**The volume per atom of Al6Sb2As3P (P3m1) as a function of biaxial strain in the (10-10) plane**

Target: a volume per atom of 24.9 Å³ for Al6Sb2As3P (P3m1), within 0.1 Å³. Setting: biaxial strain in the (10-10) plane. Method: PBE in VASP 6.6.1. Calculations are available only at -0.8, 0, +0.8 and +1.6 %.

Run one uses 0 % and gives 25.2 Å³.

The current result is too high. It is known that stretching a crystal usually gives it more volume. The search therefore moves to −0.8 %, which gives 24.9 Å³. This is within the tolerance of the target, so the search stops.